A crystal with the wanted shear modulus, picked from crystals that contain lead

Task: among 13 crystals that contain lead, find one with a shear modulus of 129.60 GPa to within 4.00 GPa. Candidates are calculated one after another with PET-MAD-S 1.6 in UPET 0.3.1.

Earlier calculations give the mean nearest-neighbour distance for all candidates, collected in this table.

```
candidate                  mean nearest-neighbour distance (Å)
CdPbAsP (P-4)                                             2.61
LiPbH3 (cubic perovskite)                                 2.03
Si4PbC5 (R3m)                                             1.91
Cd2PbSe2S (P-3m1)                                         2.85
HfSiGePbO8 (P-1)                                          1.87
Ca3PbF8 (P4/mmm)                                          2.39
Si3Pb3N8 (R-3m)                                           1.92
Cd2PbF6 (I4/mmm)                                          2.38
Si4GePb (P3m1)                                            2.41
Mg3PbTe2Se2 (R3m)                                         2.88
Cs4Sn3PbI12 (I4/m)                                        3.31
Pb5Te2S3 (R-3m)                                           3.06
TaSi2Ge2PbC2 (P2)                                         2.14
```

Earlier work on crystals that contain lead suggests a rule of thumb: where the mean nearest-neighbour distance is larger, the shear modulus is mostly lower. We follow it here. The first run is LiPbH3, giving 31.81 GPa. That falls short. Trying a smaller mean nearest-neighbour distance with Si4PbC5 (1.91 Å) gives 127.24 GPa. This one fits 129.60 GPa within the tolerance, so the search ends here after two runs.